Among 15 films with (111) faces, I am looking for one with a work function of 4.115 eV, within 0.050 eV. I calculate the work function one candidate at a time with PBEsol in VASP.

I start from earlier calculations, which give the mean nearest-neighbour distance for every candidate:

| candidate | crystal structure | film | mean nearest-neighbour distance (Å) |
|---|---|---|---|
| LaInPb2(111) | – | 8 Å, Pb at the surface | 3.29 |
| Li5Mg6Al9(111) | – | 12 Å, Mg at the surface | 2.78 |
| Ag6AuSb(111) | – | 9 Å, Sb at the surface | 2.85 |
| TiPt3(111) | Cu3Au type | 4.5 Å | 2.57 |
| Sc3Zr3Al2(111) | – | 10 Å, Zr at the surface | 2.96 |
| Co3Mo(111) | Cu3Au type | 4.1 Å | 2.38 |
| In4Au3Sn2(111) | – | 11 Å, Sn at the surface | 2.83 |
| W(111) | bcc | 7.3 Å | 2.59 |
| TiZn3(111) | Cu3Au type | 8.9 Å | 2.62 |
| PrPt3(111) | Cu3Au type | 4.7 Å | 2.79 |
| NiSi2(111) | fluorite | 15.6 Å | 2.32 |
| MgCd2Ag9(111) | – | 7 Å, Cd at the surface | 2.88 |
| Ni3As4P2(111) | – | 10 Å, P at the surface | 2.46 |
| Co(111) | fcc | 6.0 Å | 2.42 |
| LiAl3(111) | – | 12 Å, Al at the surface | 2.80 |

To choose the next candidate, I relied on earlier results for films with (111) faces: in these, a larger mean nearest-neighbour distance mostly comes with a smaller work function.

I started with Li5Mg6Al9(111). Its work function comes out as 3.891 eV. The value is below the target. I therefore chose W(111), with its smaller mean nearest-neighbour distance of 2.59 Å, and got 4.365 eV. A straight line through the last two results puts the target at a mean nearest-neighbour distance of about 2.69 Å. Of the remaining candidates, TiZn3(111) comes nearest (2.62 Å), and it gives 4.137 eV. This crystal meets the target of 4.115 eV, and I stopped the search here.